## In-plane stress of Sc3AlN4 (I4/mmm) as a function of biaxial strain in the (001) plane

At which biaxial strain in the (001) plane does the in-plane stress of Sc3AlN4 (I4/mmm) reach -1.98 GPa, within 0.40 GPa? MACE-MPA-0 calculations in MACE are used to find out. No settings other than -1, -0.5, +0.5 and +1 % can be run.

Starting from +0.5 % gives 2.00 GPa. Because more stretching needs more tensile stress, a value that is too high points to -0.5 % as the next setting. That run gives -2.14 GPa. This is within the tolerance, so the search ends after two runs.